### Screening yttrium-doped crystals that contain oxygen by change in volume per atom

There are 17 yttrium-doped crystals that contain oxygen to choose from, and the one wanted has a change in volume per atom of -1.090 %, to within 0.200 %. Its change in volume per atom is found by calculations with r2SCAN in VASP, done for one candidate after another.

The following table shows the distance to the site's neighbours of the candidates, which is known from earlier calculations.

| candidate | crystal structure | defect | mean distance to neighbours (Å) |
|---|---|---|---|
| NaScSe2O6 | Pnma | Y-doped, cell of 40 atoms | 2.242 |
| Ta2O5 | Cmmm | Y-doped, cell of 28 atoms | 2.227 |
| LaTiNO2 | I2_12_12_1 | Y-doped, cell of 30 atoms | 2.369 |
| BaO2 | I4/mmm | Y-doped, cell of 24 atoms | 2.569 |
| HfSiO4 | Cmmm | Y-doped, cell of 24 atoms | 2.185 |
| LaCeO2 | R-3m | Y-doped, cell of 28 atoms | 2.378 |
| ZrHfO4 | Pban | Y-doped, cell of 24 atoms | 2.282 |
| ZrNbO4 | P-4m2 | Y-doped, cell of 24 atoms | 2.243 |
| Bi2SeO2 | I4/mmm | Y-doped, cell of 25 atoms | 2.288 |
| La2TaNbO8 | C2 | Y-doped, cell of 24 atoms | 2.406 |
| Sc2TaNbO8 | P2 | Y-doped, cell of 24 atoms | 2.246 |
| CaRuO3 | P6_322 | Y-doped, cell of 30 atoms | 2.295 |
| SrSiO3 | cubic perovskite | Y-doped, cell of 40 atoms | 2.542 |
| ScTaO4 | P2/c | Y-doped, cell of 24 atoms | 2.243 |
| KLaO2 | R-3m | Y-doped, cell of 28 atoms | 2.334 |
| CdO | wurtzite | Y-doped, −1% biaxial strain in the (0001) plane, cell of 36 atoms | 2.148 |
| La2O3 | Ia-3 | Y-doped, cell of 40 atoms | 2.325 |

Earlier results for yttrium-doped crystals that contain oxygen show that those with a larger distance to the site's neighbours mostly have a lower value of the change in volume per atom. This was used to guide the choice of candidates.

1. The search starts with Y-doped ZrNbO4, which gives 1.675 %.
2. Since the result is above the target, a crystal with a larger distance to the site's neighbours is chosen next. This is Y-doped La2TaNbO8, whose distance to the site's neighbours is 2.406 Å, and it gives -2.773 %.
3. A linear estimate points to a distance to the site's neighbours of about 2.344 Å. Among the remaining crystals, Y-doped KLaO2 is closest (2.334 Å). For it, -1.959 % is found.
4. The last two results give a straight line. The target lies at a distance to the site's neighbours of about 2.257 Å. Of the candidates left, Y-doped Sc2TaNbO8 is closest (2.246 Å). It gives 2.239 %.
5. A straight line through the two latest results points to a distance to the site's neighbours near 2.316 Å. The remaining candidate closest to this is Y-doped La2O3 (2.325 Å). The calculation yields -1.205 %.

Since this lies within the tolerance, this crystal is the one being searched for.